Goal: a volume per atom of 11.947 Å³ for Ti3VO8 (C222), within 0.100 Å³, by varying the share of Ti replaced by Hf. All runs use PET-OMat-S in UPET. Each run must use one of the following settings: 0, 33.3, 66.7 and 100 %.

The search starts at 66.7 % with a result of 12.898 Å³.

To find the direction from a result that is too high, a second run is made at 100 %, giving 13.499 Å³.

From a straight line through the last two results, the target lies near 14 %. At 0 %, the closest available setting, the result is 11.684 Å³.

With the target between the results at 0 % and 66.7 %, the run at 33.3 % gives 12.301 Å³.

Between 0 % and 33.3 %, two neighbouring settings, the result passes 11.947 Å³ without either run falling within the tolerance. The best available setting is 0 %, with 11.684 Å³, and a linear estimate puts the target at about 14 %.